The question addressed here is which of 15 crystals that contain sulfur reaches a minimum direct gap of 1.28 eV, with a tolerance of 0.10 eV. It is answered by calculating the minimum direct gap with LDA (VWN) in FLEUR MaX-R8.1, candidate by candidate. All structures used here were previously relaxed with PBEsol.

For all candidates, the mean atomic mass is available in advance, as shown below.

| candidate | mean atomic mass (u) |
|---|---|
| CsBiS2 (R-3m) | 101.5 |
| BaCuSF (P4/nmm) | 63.0 |
| ZnS (zinc blende) | 48.7 |
| RbLaS2 (R-3m) | 72.1 |
| Cd3Se2S (P3m1) | 87.9 |
| VCu3S4 (P-43m) | 46.2 |
| K4SeS (R-3m) | 44.6 |
| CdSnS2 (P3m1) | 73.8 |
| Mg6ZnS7 (R-3m) | 31.1 |
| Ge3TeSeS (I4mm) | 76.1 |
| SrS (rock salt) | 59.8 |
| CaS (rock salt) | 36.1 |
| MgZn5S6 (P3m1) | 45.3 |
| Zn6SeS5 (P3m1) | 52.6 |
| MgS (rock salt) | 28.2 |

Previous results for crystals that contain sulfur suggest that the minimum direct gap is mostly smaller when the mean atomic mass is higher, and the candidates are chosen accordingly.

The first candidate is Cd3Se2S, whose minimum direct gap comes out as 0.39 eV. This lies below the target. With its lower mean atomic mass of 63.0 u, BaCuSF is calculated next and gives 1.46 eV. A linear estimate from the two most recent results places the target near a mean atomic mass of 67.2 u. The closest remaining candidate is RbLaS2 (72.1 u), which yields 2.63 eV. The calculation for RbLaS2 does not follow the rule of thumb, as the result moves away from the target. Other factors besides the mean atomic mass therefore play a part, and further candidates are examined. With the value too high, Ge3TeSeS is chosen next for its higher mean atomic mass of 76.1 u. The calculation returns 0.37 eV. Too low. The search turns to CdSnS2, whose mean atomic mass of 73.8 u is lower, and finds 1.21 eV. The deviation from the target is within the tolerance, which identifies this crystal as the one sought.